For ScGaN2 (P-4m2), the question is which strain along [100] under uniaxial stress brings the minimum direct gap to 2.688 eV within 0.010 eV. Calculations with PBEsol in VASP were used to find out. The calculations were limited to the settings 0, +1.5, +3 and +4.5 %. Any answer therefore refers to one of these values rather than to a point in between.

I started at 0 %, which gives 2.759 eV. The first run used the setting at one end of the available range, and the value it gave was too high. This meant that only the settings on one side of it were left to try, so the next run used +3 %, which gave 2.611 eV. A straight line through the last two runs reaches the target at about +1.4 %. The nearest available setting is +1.5 %, which gives 2.692 eV. This lies close enough to the target of 2.688 eV, and the search was therefore stopped after three runs.